The aim is to find the biaxial strain in the (0001) plane for which TiMn2 (P6_3/mmc) has a density of 6.89 g/cm³, to within 0.01 g/cm³. Calculations with PET-OMat-S, carried out in UPET, serve this purpose. For this purpose, computations are limited to the values -2, -1, 0, +1 and +2 %.

The search begins at 0 %, where the result is 6.93 g/cm³.

It is known that stretching a crystal usually lowers its density. As the value at this stage is too high, the search proceeds to +1 %, which gives 6.86 g/cm³.

Although the results for the adjacent settings 0 % and +1 % enclose the target of 6.89 g/cm³, both lie outside the tolerance. Of the two, +1 % gives the closer value, 6.86 g/cm³. On a linear interpolation the target would be reached at about +0.6 %.